At which pressure does the lattice parameter c of Th2P2SeS (P2_1/m) reach 8.1229 Å, within 0.0050 Å? Calculations with PBEsol in the unnamed code are used to answer this question. Within this study, a crystal can be computed at 0, 1, 2, 3 and 4 GPa only.

The first run, at 4 GPa, gives 8.1010 Å.

It is well established that pressure usually shortens the lattice parameters. As the current result was too low, the setting 3 GPa was the sensible next choice, and it returned 8.1242 Å.

The value is acceptably close to 8.1229 Å, and no further runs are required.

For exactly 8.1229 Å, interpolation between the runs gives a setting of about 3.06 GPa.